At which biaxial strain in the (0001) plane does the volume per atom of PtS2 (CdI2 type) reach 16.55 Å³, within 0.01 Å³? This section answers the question with LDA calculations in SIESTA. Calculations are available only at -1, 0, +1 and +2 %.

At 0 %, the starting point, the value is 16.40 Å³.

So far the value is too low. It is known that stretching a crystal usually gives it more volume. The next run accordingly used +1 % and obtained 16.45 Å³.

The last step went in the right direction but not far enough, so the next run is made further on, at +2 %. It gives 16.54 Å³.

The value falls within the tolerance, which ends the search after three runs.